Calculations with PBEsol in VASP were used to find the share of Sn replaced by Si that brought the formation energy of K2SnO3 (Pnma) to -1.8993 eV/atom, within 0.0300 eV/atom. We could run the calculations at 0, 25, 50, 75 and 100 %, and at no other settings.

Started at 75 %. Result: -2.1265 eV/atom.

Too low. With only one point the direction was not known, so a second run followed at 100 %, giving -2.3184 eV/atom.

Fitting a straight line to the last two runs gave about 45 %. The closest setting on hand, 50 %, was run next and gave -1.9698 eV/atom.

Right direction, too short a step. Continued to 25 %: -1.8227 eV/atom.

The search ended without a match. The target, -1.8993 eV/atom, lay between the results for 25 % and 50 %, two neighbouring settings, yet both missed it by more than the tolerance. 50 % came closest at -1.9698 eV/atom. Linear interpolation put the target at roughly 38 %.